Goal: the strain along [1-100] under uniaxial stress at which the mean nearest-neighbour distance of ZrN (NiAs type) reaches 2.276 Å, within 0.002 Å. Calculations use SevenNet-l3i5 in SevenNet. The choice is limited to -3, -2, -1 and 0 %. Runs at other settings are not possible.

Run 1, at 0 %: 2.309 Å.
The result is too high. From physics, stretching a crystal usually moves its atoms apart. That points to -2 % as the next setting. -2 % gives 2.287 Å.
Drawing a straight line through the two latest runs points to about -3.0 %. So the next run is at -3 %, which gives 2.277 Å.
The value is within the tolerance. The target was 2.276 Å. Runs made: three runs.